We run Quantum ESPRESSO 7.5 with PBEsol on ScNi (CsCl type) and change the share of Ni replaced by Pt until the lattice parameter a lands on 4.5421 Å, within 0.0100 Å. We can only run calculations at 0, 33.3, 66.7 and 100 %, so those are the settings we have to work with.

Running first at 33.3 %, we get 4.4796 Å.
We need a higher value but can't tell the direction from one run, so we check 0 %. It gives 4.4128 Å.
A straight line through our last two results says about 64 %. We pick 66.7 %, the setting nearest to it, and get 4.5439 Å.
That falls inside the tolerance around the target, and we are done after three runs.